## Searching among crystals of four elements for a target maximum zone-centre phonon frequency without LO shift

We have 13 crystals of four elements and want one with a maximum zone-centre phonon frequency without LO shift of 648.23 cm⁻¹, give or take 20.00 cm⁻¹. The maximum zone-centre phonon frequency without LO shift is obtained from PET-OMat-S calculations in UPET, for one candidate after another. The following table collects the volume per atom of the candidates, as found in earlier calculations.

```
candidate            volume per atom (Å³)
Al4Sb2AsP (P1)                      25.92
Ta2NbCN2 (P3m1)                     11.19
ZrHfTa2Si4 (Pm)                     16.35
Be3Hg2Se3S2 (R3m)                   20.82
FeNi2TeO6 (R3)                      11.02
NiPd2PtSi2 (P3m1)                   14.60
FeCoAgPb (F-43m)                    16.78
CoNiPtSi3 (R3m)                     13.89
AlGa4Sb3N2 (R3m)                    22.12
Mg4PbBi2P2 (P4/mmm)                 28.74
MgCd3Se2S2 (Cmm2)                   27.18
ScTaGe2Te2 (P4mm)                   21.08
LuMgIn3Tl3 (P-4m2)                  26.20
```

The choice is guided by what earlier results show for crystals of four elements, namely that a larger volume per atom mostly comes with a lower maximum zone-centre phonon frequency without LO shift.

The search begins with Mg4PbBi2P2, which gives 341.50 cm⁻¹.

Since this falls short, we choose a candidate with a smaller volume per atom, namely FeCoAgPb (16.78 Å³). Its result is 147.46 cm⁻¹.

This is a step in the wrong direction: FeCoAgPb departs from the target despite the rule of thumb. So the volume per atom does not decide everything, and we carry on. To bring the value up, we pick Ta2NbCN2, whose volume per atom of 11.19 Å³ is smaller. This yields 663.51 cm⁻¹.

That matches 648.23 cm⁻¹ within the tolerance, so this crystal is the one sought, found after three runs.